At which pressure does LiO (P6_3/mmc) attain a minimum optical phonon frequency of 139.7 cm⁻¹, within a tolerance of 1.0 cm⁻¹? Calculations with PBEsol in Quantum ESPRESSO 7.5 are used to answer this. Runs can be carried out at 0, 1.5, 3, 4.5 and 6 GPa only.

A first calculation is carried out at 0 GPa. It gives 130.0 cm⁻¹. With the first run placed at the limit of the range and its value below the target, the choice of direction is fixed. The workflow proceeds to 1.5 GPa, for which the result is 136.4 cm⁻¹.

Moving in the same direction as before, the next run is made at 3 GPa. It gives 142.2 cm⁻¹. For the neighbouring settings 1.5 GPa and 3 GPa, the calculated values enclose the target of 139.7 cm⁻¹. Neither is within the tolerance, so the search closes without a result. The closest value, 142.2 cm⁻¹, belongs to 3 GPa, and a linear estimate places the target near 2.4 GPa.

The table below lists each of the runs described above in the sequence in which they were carried out.

| pressure (GPa) | min. optical phonon at Γ (cm⁻¹) |
|---|---|
| 0 | 130.0 |
| 1.5 | 136.4 |
| 3 | 142.2 |